Picking a crystal by effective hole mass among crystals of four elements

The goal is to find, among 12 crystals of four elements, a crystal whose effective hole mass is 2.61 mₑ to within 0.07 mₑ. The effective hole mass was computed with LAK in VASP, candidate by candidate. Structural relaxation was done separately, with PBE, before any of these values were calculated.

The table below lists the minimum direct gap of each candidate, as known from earlier calculations.

| candidate | structure | minimum direct gap (eV) |
|---|---|---|
| Mg2Zn5CdTe8 | R3m | 1.636 |
| YScAlN3 | P3m1 | 2.191 |
| TaAg2SbO6 | R-3 | 2.443 |
| MgHfSi2O7 | C2 | 5.529 |
| LaLu2YO6 | R32 | 4.776 |
| ZrHfTi2O8 | Imm2 | 3.006 |
| HfGeSn2N4 | Cm | 2.039 |
| CsPbBr2Cl | P4/mmm | 2.482 |
| Ti3SnPb2O9 | P4/mmm | 1.815 |
| ScTa2AlO8 | Imm2 | 3.426 |
| AlGaInP3 | P3m1 | 1.843 |
| ZrTi2GeO8 | Imm2 | 2.122 |

The earlier results for crystals of four elements point to a trend: a larger minimum direct gap mostly goes along with a larger effective hole mass. That's what guides the choice here. The first calculation is for HfGeSn2N4. It gives 0.58 mₑ. Too low. Moving to a larger minimum direct gap, the next candidate is LaLu2YO6 (4.776 eV), which gives 0.89 mₑ. The value falls short, so the search moves to a larger minimum direct gap. MgHfSi2O7, with 5.529 eV, comes out at 2.65 mₑ. This crystal fits 2.61 mₑ, which means the search is over after three runs.